**Search among crystals of three elements for a target refractive index**

Candidates: 14 crystals of three elements. Target: a refractive index of 1.614, within 0.030. Method PBEsol, code Quantum ESPRESSO 7.5, one candidate per run.

The table lists the band gap of every candidate, taken from earlier calculations.

| candidate | structure | band gap (eV) |
|---|---|---|
| LaAlO3 | Imma | 3.7 |
| Cs2SeBr6 | Fm-3m | 1.7 |
| Hf3SnO8 | P-43m | 3.9 |
| Rb2PdC2 | P-3m1 | 1.5 |
| Na3LiCl4 | Pm-3m | 5.2 |
| Si2SnO6 | C2 | 3.3 |
| Na2TiCl6 | Fm-3m | 1.9 |
| HfSi2O6 | C2 | 5.1 |
| Li2AgI3 | Cmc2_1 | 3.0 |
| LiHS | Pmc2_1 | 3.3 |
| BaSrF4 | P4/mmm | 6.5 |
| Na8Se3S | Pm-3m | 2.1 |
| KNaSe | Pnma | 2.1 |
| Al3As2P | Imm2 | 1.3 |

Trend from earlier results, limited to crystals of three elements: larger band gap, mostly lower refractive index. Candidates are picked accordingly.

Starting with Li2AgI3 gives a refractive index of 1.965. This is too high, so the next candidate has a larger band gap: Hf3SnO8, with 3.9 eV. It gives 2.248. Hf3SnO8 does not follow the rule of thumb: its result moved away from the target. Other factors besides band gap play a part. Since the value is above the target, a candidate with a larger band gap follows: BaSrF4, at 6.5 eV. Result: 1.534. The result falls short of the target. Next is a crystal with a smaller band gap, Na3LiCl4 (5.2 eV), which gives 1.630. The target value 1.614 is met by this crystal, and the search stops.